We now seek, among 9 crystals that contain bismuth, a crystal with an effective electron mass of 0.144 mₑ, allowing 0.030 mₑ. The effective electron mass is obtained with LDA (VWN) in FLEUR for one candidate after another. The crystal structures had been relaxed beforehand with another method, PBEsol. For each candidate, the band gap is already known from previous calculations, and the table below gathers them.

| candidate | structure | band gap (eV) |
|---|---|---|
| AlBi3O6 | R3 | 2.17 |
| Ba2BiAsO6 | Fm-3m | 1.48 |
| Cs2LiBiBr6 | Fm-3m | 2.79 |
| RbBiSe2 | R-3m | 0.99 |
| Sc2BiIO4 | P4/mmm | 1.97 |
| GaBiO3 | P6_3/mmc | 1.34 |
| KMgBi | P4/nmm | 0.39 |
| CsBiS2 | R-3m | 1.17 |
| CaMg2Bi2 | P-3m1 | 0.48 |

Within crystals that contain bismuth, earlier results show a larger band gap mostly paired with a larger effective electron mass, and this is what guides the choice here.

The first candidate is GaBiO3, whose effective electron mass comes out as 0.298 mₑ. To bring the value down, we move to a smaller band gap and take RbBiSe2, at 0.99 eV. The calculation gives 0.161 mₑ. Its result lies within the tolerance of the target, so this is the crystal sought, found after two runs.